Finding a crystal among crystals of the Cu3Au type that has the wanted maximum atomic spin moment

The aim is to find, among 13 crystals of the Cu3Au type, one with a maximum atomic spin moment of 2.565 μB, within 0.100 μB. We calculate the maximum atomic spin moment for one candidate at a time with WC in FLEUR. All geometries were relaxed with PBE first, and the values here were calculated on those. The density of states near the Fermi level of every candidate is already known from earlier calculations:

```json
[
  {"candidate": "VPt3", "DOS within 0.2 eV of the Fermi level (states/eV per atom)": 1.14},
  {"candidate": "MnPt3", "DOS within 0.2 eV of the Fermi level (states/eV per atom)": 0.83},
  {"candidate": "FeCo3", "DOS within 0.2 eV of the Fermi level (states/eV per atom)": 1.06},
  {"candidate": "FePt3", "DOS within 0.2 eV of the Fermi level (states/eV per atom)": 1.10},
  {"candidate": "Mn3Pt", "DOS within 0.2 eV of the Fermi level (states/eV per atom)": 1.21},
  {"candidate": "MnNi3", "DOS within 0.2 eV of the Fermi level (states/eV per atom)": 1.08},
  {"candidate": "Fe3Pd", "DOS within 0.2 eV of the Fermi level (states/eV per atom)": 1.16},
  {"candidate": "FeNi3", "DOS within 0.2 eV of the Fermi level (states/eV per atom)": 0.76},
  {"candidate": "Fe3Pt", "DOS within 0.2 eV of the Fermi level (states/eV per atom)": 1.15},
  {"candidate": "Fe3Ge", "DOS within 0.2 eV of the Fermi level (states/eV per atom)": 0.75},
  {"candidate": "Fe3Ni", "DOS within 0.2 eV of the Fermi level (states/eV per atom)": 1.32},
  {"candidate": "FePd3", "DOS within 0.2 eV of the Fermi level (states/eV per atom)": 0.85},
  {"candidate": "Ce3Sn", "DOS within 0.2 eV of the Fermi level (states/eV per atom)": 3.19}
]
```

For crystals of the Cu3Au type, earlier results point to a rule: a higher density of states near the Fermi level usually means a smaller maximum atomic spin moment. That guides the choice of candidates.

Starting with FeNi3, we get 2.889 μB. The result is above the target, so the next candidate should have a higher density of states near the Fermi level. FeCo3, with 1.06 states/eV per atom, comes out at 2.599 μB. This is the crystal the search was after, found after two runs.